Which of 9 crystals of space group Imma that contain oxygen has a density of 8.8 g/cm³ within 0.1 g/cm³? Candidates are calculated one at a time with r2SCAN in VASP.

The mean atomic mass of each candidate is already known and is listed below.

| candidate | mean atomic mass (u) |
|---|---|
| Zn3SiO | 48.0 |
| SnSO | 55.6 |
| BaHfTi2O7 | 47.6 |
| Zn2SnO4 | 44.8 |
| AlInCdO4 | 45.5 |
| VCuO4 | 29.7 |
| AlCo2O4 | 29.8 |
| MgZnO2 | 30.4 |
| LaHfNO2 | 72.7 |

For crystals of space group Imma that contain oxygen, earlier results show that those with a higher mean atomic mass mostly have a higher density. The next candidate is chosen on this basis.

First run: Zn3SiO, giving 5.5 g/cm³. To raise the value, a crystal with a higher mean atomic mass is taken: LaHfNO2, at 72.7 u. Its result is 8.8 g/cm³. This is the crystal sought, and the search ends.